We look for a crystal with a longitudinal speed of sound of 6.090 km/s, within 0.060 km/s. There are 11 crystals that contain tungsten to choose from. Each candidate is calculated on its own, with PBE in VASP.

For each candidate, the volume per atom is known from earlier work. Here are the values.

| candidate | volume per atom (Å³) |
|---|---|
| VWC2 (Pmm2) | 10.0 |
| TaW3 (P2/m) | 16.6 |
| MgW2 (cubic Laves) | 18.3 |
| TiW2 (Fmmm) | 16.2 |
| HfWC2 (P4/mmm) | 11.3 |
| WN (wurtzite) | 11.8 |
| V2W (cubic Laves) | 14.2 |
| ZrWC2 (Pmm2) | 11.9 |
| ZrWC (P3m1) | 14.5 |
| Nb2WMo2 (I4/mmm) | 16.7 |
| WSnO4 (P4/mmm) | 10.8 |

For crystals that contain tungsten, earlier results show that a larger volume per atom mostly goes with a lower longitudinal speed of sound. We use this to pick the next candidate.

1. Candidate 1 is MgW2. We get a longitudinal speed of sound of 4.597 km/s.
2. This is too low. So we pick a crystal with a smaller volume per atom: ZrWC2, with 11.9 Å³. It gives 6.064 km/s.

This matches the target of 6.090 km/s. The search ends here.